Picking from crystals of space group Cmmm a crystal with the right volume per atom

Here is the search for a volume per atom of 15.016 Å³, within 0.200 Å³, among 11 crystals of space group Cmmm. The volume per atom was calculated for one candidate at a time, with BLYP in SIESTA.

Here are the candidates with their mean atomic mass, which we already know:

\begin{tabular}{lr}
\hline
candidate & mean atomic mass (u) \\
\hline
HfTi2Pb3O9 & 69.3 \\
Hf3SiO8 & 57.6 \\
AlCuF4 & 27.8 \\
HfSn2Pb3O9 & 78.8 \\
TiSiO4 & 23.3 \\
ZrSiO4 & 30.6 \\
HfSiO4 & 45.1 \\
TiTaO4 & 48.8 \\
InCuF4 & 42.4 \\
W2SO9 & 45.3 \\
NbRe & 139.6 \\
\hline
\end{tabular}

Within crystals of space group Cmmm, earlier results point to a larger volume per atom for those with a higher mean atomic mass in most cases, so I used that as a guide. First up was NbRe, at 16.958 Å³. That is too high, so the next candidate had a lower mean atomic mass: HfSn2Pb3O9, at 78.8 u. It gave 14.979 Å³. This crystal fits the target, so no further candidates needed checking.